### Finding the biaxial strain in the (001) plane at which ZrPt3Si4 (Pm) reaches a wanted density

Using SevenNet 0.13.0 with SevenNet-l3i5, we search for the biaxial strain in the (001) plane at which the density of ZrPt3Si4 (Pm) equals 10.121 g/cm³, allowing 0.020 g/cm³. Runs can be performed at -3, -1.5, 0, +1.5 and +3 %, but not at any intermediate setting.

We start at 0 %, which gives 9.998 g/cm³. Because stretching a crystal usually lowers its density, a value that is too low points toward -3 %. That run gives 10.243 g/cm³. A linear estimate from the last two results points to about -1.5 %, so we run at -1.5 % and obtain 10.121 g/cm³. This is within the tolerance, so the search ends here after three runs.